This entry searches 15 crystals that contain hafnium for one whose maximum zone-centre phonon frequency without LO shift is 906 cm⁻¹ to within 30 cm⁻¹. Candidates are calculated one after another with PET-MAD-S 1.6+D3(BJ), using UPET.

For each candidate, the table gives the mean atomic mass, which is known in advance.

| candidate | mean atomic mass (u) |
|---|---|
| HfPtSi (half-Heusler) | 133.89 |
| ZrHf2Se6 (P-31m) | 102.45 |
| HfTiS4 (P-3m1) | 59.10 |
| Hf2Se3S (P3m1) | 104.33 |
| LiHfAlPd (F-43m) | 79.71 |
| HfPtSe4 (P2/m) | 114.91 |
| HfSeS (P3m1) | 96.51 |
| ZrHfI8 (P2) | 128.49 |
| HfSnO4 (Cmmm) | 60.20 |
| ZrHf2TiO8 (C222) | 52.01 |
| HfGeSeS3 (P3m1) | 71.05 |
| Hf2TiSnS8 (Cm) | 65.00 |
| HfSiC2 (P3m1) | 57.65 |
| HfSi4C5 (I-4m2) | 35.09 |
| ZrHfF8 (P2) | 42.17 |

Earlier results for crystals that contain hafnium point to a tendency for the maximum zone-centre phonon frequency without LO shift to be lower when the mean atomic mass is higher, and the search makes use of this. First to be calculated is ZrHfI8, which comes out at 221 cm⁻¹. To bring the result up, a crystal with a lower mean atomic mass is needed, and HfSi4C5, with a mean atomic mass of 35.09 u, gives 892 cm⁻¹. This result lies within the tolerance, and the crystal is the one sought.